Adjusting pressure to obtain a given density for CdTe (wurtzite)

Aim: the pressure that brings the density of CdTe (wurtzite) to 5.992 g/cm³, within 0.010 g/cm³. Method: PBEsol in Quantum ESPRESSO. The protocol allows runs at 0, 0.5, 1, 1.5 and 2 GPa and at no other settings.

My first calculation is at 0 GPa, with a result of 5.797 g/cm³. So far the value is too low. It is known that pressure raises the density. I therefore choose 1 GPa as the next setting and obtain 5.932 g/cm³. Drawing a straight line through the last two runs puts the target at roughly 1.44 GPa. I take 1.5 GPa, the nearest available, and get 5.995 g/cm³. With this the target is met, and I close the search after three runs.